Finding the biaxial strain in the (0001) plane that gives WSeS (P6_3mc) the wanted density

This search concerns WSeS (P6_3mc). We want the biaxial strain in the (0001) plane at which its density is 8.373 g/cm³, within 0.020 g/cm³. All runs use r2SCAN+D3(BJ) in VASP. Pick the setting from this list: -1, 0, +1 and +2 %. Other values cannot be run.

First we calculate at 0 %. This gives 8.515 g/cm³.
So far the result is too high. We use a known fact here: stretching a crystal usually lowers its density. This points to +1 %, which gives 8.378 g/cm³.
This is within the tolerance, so the search ends.